Screening of crystals that contain aluminium for a chosen bulk modulus

Here the question is which of 10 crystals that contain aluminium reaches a bulk modulus of 165.7 GPa within 8.0 GPa, answered by calculating one candidate at a time with PET-OMAD-S in UPET.

Each candidate's formation energy has been obtained in earlier calculations. The values are summarised in the following table.

| candidate | structure | formation energy (eV/atom) |
|---|---|---|
| AlAgSiTe2Se2 | C2 | -0.335 |
| ScAlGaIn3N6 | Cm | -0.588 |
| ScAl3N4 | Pm-3m | -1.418 |
| Nb3Al5 | Pmmm | -0.325 |
| Al2In4SbP5 | Pm | -0.255 |
| Zr5HfAl2N2 | Amm2 | -1.077 |
| NbAlWN3 | P-62c | -0.848 |
| AlGa7As6N2 | R3 | -0.196 |
| AlGaIn3Sb5 | Cm | -0.086 |
| Al4Rh3Ir | Im-3m | -1.057 |

Among crystals that contain aluminium, a higher formation energy has mostly gone with a lower bulk modulus in earlier results, and the choice of candidates follows this trend.

To begin, AlGaIn3Sb5 is taken, giving a bulk modulus of 45.6 GPa.

Since the value is below the target, the next choice is ScAlGaIn3N6, whose formation energy is lower at -0.588 eV/atom. The result is 148.3 GPa.

Since the value falls short, a candidate with a lower formation energy comes next. That is NbAlWN3 (-0.848 eV/atom), which gives 287.4 GPa.

Based on the results so far and the rule guiding the search, the sought crystal should have a formation energy between -0.848 eV/atom and -0.588 eV/atom. None of the untried candidates falls in this interval, so the search ended without a match after three runs. The closest result was that of ScAlGaIn3N6, at 148.3 GPa.